# Setting strain along [0001] under uniaxial stress to reach a given volume per atom in ZnIn2SnO6 (R3)

Task: find the strain along [0001] under uniaxial stress at which the volume per atom of ZnIn2SnO6 (R3) reaches 11.89 Å³, within 0.02 Å³. Calculations with PBEsol in the unnamed code. Runs are available only at -2.4, -1.2, 0, +1.2 and +2.4 %.

The first calculation, at 0 %, gives 12.05 Å³.

Value so far is too high. Since stretching a crystal usually gives it more volume, the next setting is −2.4 %, which gives 11.90 Å³.

This is within the tolerance around the target of 11.89 Å³, so the search ends here after two runs.